For AlB5N6 (P3m1), the biaxial strain in the (10-10) plane giving a density of 3.53 g/cm³, with a tolerance of 0.01 g/cm³, was searched for. The calculations were carried out at the PBEsol level using GPAW. No runs can be carried out except at -3.6, -2.4, -1.2 and 0 %.

The starting point was 0 %, for which 3.46 g/cm³ was found. So far the result is too low. It is known that stretching a crystal usually lowers its density. Accordingly, −2.4 % is chosen as the next setting, and 3.60 g/cm³ is obtained. A linear estimate from the two most recent runs gives about −1.2 %. Since −1.2 % is the nearest available setting, it was used. The result was 3.53 g/cm³. This lies within the tolerance, and the search is ended.